La2TiO5 (Pnma): finding the biaxial strain in the (010) plane that gives a chosen density

We seek the biaxial strain in the (010) plane at which the density of La2TiO5 (Pnma) comes to 5.38 g/cm³, within 0.01 g/cm³. Each run is a calculation with r2SCAN in VASP. Calculations can be run only at the settings -2, -1, 0, +1 and +2 %.

The search starts at 0 %, where the value is 5.44 g/cm³. At this stage the value is too high. Because stretching a crystal usually lowers its density, the search moves to +1 %. The result is 5.38 g/cm³. The result falls within the tolerance around the target. The search is complete after two runs.